LiCuCl2 (R-3m): change in volume per atom against pressure

Aim: find the pressure at which LiCuCl2 (R-3m) has a change in volume per atom of -15.10 %, within 0.60 %. Method: MACE-MPA-0, run in MACE. No setting other than 3, 6, 9 and 12 GPa can be run.

A first run is made at 6 GPa. It gives -11.42 %. That is too high, and one run does not show which way to go. A second run at 3 GPa gives -6.57 %. Drawing a straight line through the last two results puts the target near 8.3 GPa. At 9 GPa, the nearest available, the value is -14.85 %. That is within the tolerance, so the search ends here.